Finding the share of Ge replaced by Si that gives BaGeO3 (P2_12_12_1) a chosen formation energy

We vary the share of Ge replaced by Si for BaGeO3 (P2_12_12_1). The goal is a formation energy of -2.4440 eV/atom, within 0.0300 eV/atom. The calculations use MACE-MPA-0 in MACE. Only a fixed set of settings is available. These are 0, 25, 50, 75 and 100 %.

A first run at 25 % gives -2.6065 eV/atom.

This value is too low. One run does not show which way to go. So we make a second run at 75 %. It gives -2.9524 eV/atom.

The last two runs give a linear estimate of about 2 %. The nearest available setting is 0 %. There we get -2.4355 eV/atom.

The value lies within the tolerance. We stop after three runs.